There are 14 crystals of space group P6/mmm that contain carbon to choose from, and the one wanted has a volume per atom of 13.22 Å³, to within 0.20 Å³. Its volume per atom is found by calculations with GFN1-xTB in tblite, done for one candidate after another.

Each candidate's mean atomic mass is known in advance and appears in the table below.

\begin{tabular}{lr}
\hline
candidate & mean atomic mass (u) \\
\hline
LiCdC12 & 18.82 \\
CdAgC12 & 26.03 \\
NiC6 & 18.68 \\
LiHgC12 & 25.12 \\
CuC6 & 19.37 \\
NaCdC12 & 19.97 \\
AgC12 & 19.38 \\
LiC6 & 11.29 \\
LiZnC12 & 15.46 \\
ZnC6 & 19.64 \\
AgC6 & 25.71 \\
LiInC12 & 18.99 \\
NaC12 & 12.86 \\
LiC12 & 11.62 \\
\hline
\end{tabular}

Earlier results for crystals of space group P6/mmm that contain carbon show that those with a higher mean atomic mass mostly also have a larger volume per atom. This was used to guide the choice of candidates.

CuC6 is calculated first, with a result of 9.38 Å³. This is too low, so the next candidate has a higher mean atomic mass: CdAgC12, with 26.03 u. It gives 14.69 Å³. A straight line through the two latest results points to a mean atomic mass near 24.19 u. The remaining candidate closest to this is LiHgC12 (25.12 u). The calculation yields 12.41 Å³. The last two results give a straight line. The target lies at a mean atomic mass of about 25.44 u. Of the candidates left, AgC6 is closest (25.71 u). It gives 13.32 Å³. Since this lies within the tolerance, this crystal is the one being searched for.